**Finding a target ionisation energy among sheets that contain tellurium**

Goal: an ionisation energy of 5.585 eV, to within 0.050 eV. The candidates are 15 sheets that contain tellurium. PBE+D3(BJ) calculations in VASP 6.6.1 are run for one at a time. We start from earlier calculations. They give the following band gap for the candidates.

```
candidate                             form  band gap (eV)
Bi4Te4SeS                         2 layers            0.5
InTe         turned 180°, Te over a hollow            0.9
CrSiTe3                       single layer            0.4
Ga2Te2ICl                         4 layers            1.5
Bi4Te5Se                      single layer            0.9
Sb2Te2O                           2 layers            0.4
Bi2TeSe2                          3 layers            0.7
BiSb3Te4Se2                       2 layers            0.4
HfTeS                         single layer            0.0
ZnPTe3                            2 layers            0.4
Bi4Te3Se3                     single layer            1.0
GaTe                  parallel, Te over Te            1.1
SbAsTe2Se                         3 layers            0.4
InTeI                             2 layers            1.2
PtTe2                 parallel, Te over Te            0.3
```

Earlier results for sheets that contain tellurium show a trend. Those with a larger band gap mostly have a higher ionisation energy. This guides the choice.

The first candidate is Bi4Te4SeS. Its ionisation energy comes out at 5.093 eV.

Too low. We move to a larger band gap and pick Bi4Te3Se3 (1.0 eV). The result is 5.579 eV.

It meets the tolerance. This crystal is the answer, found after two runs.